**Searching crystals that contain phosphorus for a given mean nearest-neighbour distance**

In this exercise we search among 13 crystals that contain phosphorus for one whose mean nearest-neighbour distance is 2.6377 Å within 0.0300 Å. Each candidate is calculated in turn with r2SCAN in the unnamed plane-wave code.

The table below gives the mean atomic mass of each candidate, which is known in advance.

| candidate | structure | mean atomic mass (u) |
|---|---|---|
| PtSi3P2 | P1 | 56.88 |
| AlGa3In2P6 | P3m1 | 54.30 |
| Ga3AsP2 | Cc | 57.67 |
| BaZn2P2 | I4/mmm | 66.01 |
| ScAlInBP4 | Cm | 40.18 |
| InBP2 | P3m1 | 46.89 |
| Ba4Bi2PN | Amm2 | 126.53 |
| Ga5InAs3P3 | P31m | 65.09 |
| AlGa7P6N2 | R3m | 45.56 |
| Al5InP6 | Pmm2 | 36.30 |
| Ca2PH3O6 | P-62m | 17.51 |
| Ga5SbAsP3 | R3m | 63.82 |
| LaP | rock salt | 84.94 |

To guide the choice, we use what earlier results for crystals that contain phosphorus show, namely that a higher mean atomic mass usually comes with a larger mean nearest-neighbour distance.

1. We start with PtSi3P2, for which the calculation gives 2.2886 Å.
2. That falls short, so we pick a candidate with a higher mean atomic mass, namely BaZn2P2 (66.01 u), which yields 2.6523 Å.

The result meets the condition, so this is the crystal sought, found after two runs.